Which of 13 crystals that contain magnesium has a mean nearest-neighbour distance of 1.7192 Å, to within 0.0400 Å? I answer it with WC in SIESTA, one candidate after another.

The table below lists the mean atomic mass of each candidate, which is already known.

```
candidate,structure,mean atomic mass (u)
MgZnSiO4,Cm,26
Mg2Zn3Cd3O8,Pm,44
KMg4AsO3,P-6m2,29
CaMg2BiP,P3m1,66
Mg3HgSeS3,P3m1,56
NaMgAs,P4/nmm,41
MgMn4O8,R-3m,29
Mg4In8Sb3As,Cm,91
MgNi2Sb,Heusler,66
Mg2InPd,F-43m,67
SrMgF4,P4/mmm,31
MgS2,R-3m,29
MgZn2Se2S,P3m1,58
```

The choice follows a trend from earlier results for crystals that contain magnesium: a higher mean atomic mass mostly comes with a larger mean nearest-neighbour distance.

CaMg2BiP goes first, at 2.7745 Å. The value is too high. Next is MgZnSiO4, with a lower mean atomic mass of 26 u, and it gives 1.7437 Å. This meets the target 1.7192 Å within the tolerance, and the search ends with this crystal.